Worked solution: a target ionisation energy among films with (100) faces

I search 12 films with (100) faces for an ionisation energy of 7.081 eV, allowing 0.080 eV. One candidate at a time, I compute the ionisation energy with PBE+D4 in VASP 6.6.1. I did not relax the structures again, as this had been done beforehand with PBE.

Here is the band gap of each candidate as known from earlier calculations.

```
candidate	crystal structure	film	band gap (eV)
Al2O3(100)	C2/m	17.4 Å	4.294
MgSiO3(100)	C2/m	12.6 Å	4.449
KAlClF3(100)	–	7 Å, Cl at the surface	5.128
Ga2O3(100)	C2/m	6.1 Å	2.032
In2Se3(100)	Imm2	6.2 Å	1.407
InHO2(100)	Pmn2_1	6.7 Å	1.581
KAlF4(100)	–	7 Å, F at the surface	6.371
Zn2CdSeS2(100)	Imm2	8.0 Å	1.851
KAlHF3(100)	–	7 Å, H at the surface	5.581
KAlBrF3(100)	–	7 Å, Br at the surface	4.444
CaMgH4(100)	P2_1/m	5.8 Å	2.803
Mg5TeSe3S(100)	Imm2	8.6 Å	2.025
```

Among films with (100) faces, a larger band gap has mostly gone with a higher ionisation energy in earlier results, and this guides my choice.

The first candidate is In2Se3(100). Its ionisation energy is 5.746 eV.

The result is below the target. Next I try Al2O3(100), whose band gap is larger (4.294 eV), and obtain 6.825 eV.

I draw a straight line through the last two results. It meets the target at a band gap near 4.979 eV, so I take KAlClF3(100), with 5.128 eV, and get 7.786 eV.

The straight line through the last two results crosses the target at a band gap of about 4.516 eV. I therefore calculate MgSiO3(100) (4.449 eV), which gives 7.699 eV.

The result is above the target. Next I try KAlBrF3(100), whose band gap is smaller (4.444 eV), and obtain 7.019 eV.

The result is within the tolerance, so this is the crystal I wanted.